Calculations with SevenNet-l3i5, carried out in SevenNet 0.13.0 for one candidate after another, are used to find which of 9 crystals that contain cobalt has a density of 9.117 g/cm³ within 0.200 g/cm³. As a guide, the known mean atomic mass of each candidate is collected in the table that follows.

```
candidate          mean atomic mass (u)
Fe4CoPt5 (P4/mmm)                125.77
MnAl5Co2NiPt (Pm)                 56.15
Al7Co4Ag3 (P3m1)                  53.44
Co2NiSi6 (I4/mmm)                 38.34
CoNiCu3Pt (P4mm)                  83.89
MnCoNiPt (Pmmm)                   91.91
YCo2Ni2B (C222)                   55.83
CoNi2Cu (F-43m)                   59.97
CoPtSi2 (P2_1/m)                  77.55
```

Previous results for crystals that contain cobalt indicate that a higher mean atomic mass mostly comes with a higher density. Candidates are chosen with this in mind. The first candidate is Co2NiSi6, whose density comes out at 4.929 g/cm³. Being too low, the value points to a higher mean atomic mass. Accordingly, CoPtSi2 (77.55 u) is calculated next, giving 9.547 g/cm³. Above the target as it is, this result calls for a crystal with a lower mean atomic mass. The choice falls on CoNi2Cu, with 59.97 u, which gives 9.050 g/cm³. This crystal is the one sought, and the search ends after three runs.